### Search for the thickness of a film with (110) faces that gives MnGa (P4/mmm) a target density of states near the Fermi level

The question is at which thickness of a film with (110) faces the density of states near the Fermi level of MnGa (P4/mmm) reaches 1.004 states/eV per atom, within 0.020 states/eV per atom. Calculations with PBEsol in SIESTA answer it. Structures were not relaxed in this step. They had been relaxed beforehand with PBE. The set of accessible settings is limited to 3.8, 7.7, 11.5 and 15.3 Å.

The search starts at 11.5 Å. The result is 0.642 states/eV per atom. This value is too low. One run does not show which way to go. A second run is therefore made at 15.3 Å. It gives 0.580 states/eV per atom. The direction was wrong. A run at 7.7 Å follows on the other side and gives 0.850 states/eV per atom. The last step went the right way but not far enough. The next run is at 3.8 Å, further on. It gives 0.995 states/eV per atom. This value is within the tolerance around the target of 1.004 states/eV per atom. The search is complete after four runs.